Search log for AlGa2Sb3 (P3m1): which biaxial strain in the (10-10) plane gives a density of 4.98 g/cm³, with a tolerance of 0.01 g/cm³? Each point is a PBEsol calculation in the unnamed plane-wave code. Runs can be done at -1, 0, +1 and +2 % only.

Run 1, at 0 %, comes out at 5.12 g/cm³. Result too high at this point. It is known that stretching a crystal usually lowers its density. Following that, +1 % was tried and gave 5.05 g/cm³. A straight line through the last two runs reaches the target near +2.0 %. The nearest available setting is +2 %, which gives 4.98 g/cm³. This meets the tolerance. Search finished.